Using r2SCAN+D3(BJ) in GPAW, we search for the strain along [010] under uniaxial stress at which the minimum direct gap of BiSBr (Pnma) equals 2.333 eV within 0.005 eV. The settings you can choose from are 0, +1.2, +2.4 and +3.6 %, and nothing in between can be run.

The calculation at 0 % comes out at 2.368 eV.

With +1.2 %, the next run gives 2.333 eV. This is the only direction left, because the first run used the last setting at one end of the range and its value was too high.

The result is within the tolerance, and the search is finished after two runs.